Using MACE-MPA-0 in MACE, runs at several settings of share of Sn replaced by Si are made until the lattice parameter c of YMn6Ge2Sn4 (P6/mmm) lies within 0.030 Å of 8.536 Å. Only the following settings are available: 0, 25, 50, 75 and 100 %.

At 100 %, the first run gives 8.048 Å.

Result of the first run: too low, at an extreme setting. That leaves the settings on one side only. Next: 75 %, which gives 8.280 Å.

The straight line through the last two points meets the target near 47 %. Next, then, is 50 %, with 8.455 Å.

The last step went the right way but not far enough, so the next run is at 25 %, further on. It gives 8.548 Å.

Here the result meets the target of 8.536 Å within the tolerance, and the search is finished.